So here's the problem: for ZrHf2Se4S2 (Cm), what pressure gives a mean nearest-neighbour distance of 2.595 Å, to within 0.002 Å? We'll work it out with PBE+D3(BJ) calculations in VASP. We can only run the calculation at a fixed set of settings, namely 0, 2, 4 and 8 GPa.

We start at 2 GPa and get 2.581 Å. The current value is too low. It is known that pressure usually brings the atoms closer together. Following that, the next setting is 0 GPa, with a result of 2.594 Å. Since this is within the tolerance of the target value, there is no need for another run.